Finding the share of Si replaced by C at which Si (C2/m) reaches a target volume per atom

The aim is to find the share of Si replaced by C at which Si (C2/m) has a volume per atom of 21.439 Å³, within 0.800 Å³. Each run is a PBEsol calculation in SIESTA. Only the settings 0, 12.5, 50, 75 and 100 % are available for runs.

The search begins at 100 %, which gives 5.997 Å³. The value from the first run, taken at a range limit, is under the target. The search continues on the one open side with 50 %, which gives 11.168 Å³.

The last step went in the right direction but not far enough. The next run, at 0 %, goes further and gives 21.057 Å³. That meets the target of 21.439 Å³. Search complete.